At what biaxial strain in the (010) plane does the maximum zone-centre phonon frequency without LO shift of TiSiO4 (Cmmm) reach 820 cm⁻¹, to within 1 cm⁻¹? In this example we answer that question with PBE calculations in the unnamed plane-wave code. Runs are possible at 0, +0.5, +1 and +1.5 %, and at no other settings in between or beyond these.

At 0 %, the first run comes out at 827 cm⁻¹.

Our first run sat at one end of the range of settings, and the value it gave was too high. The only way forward is towards the other end, so we try +0.5 % next and obtain 820 cm⁻¹.

This is within the tolerance, so the search ends here.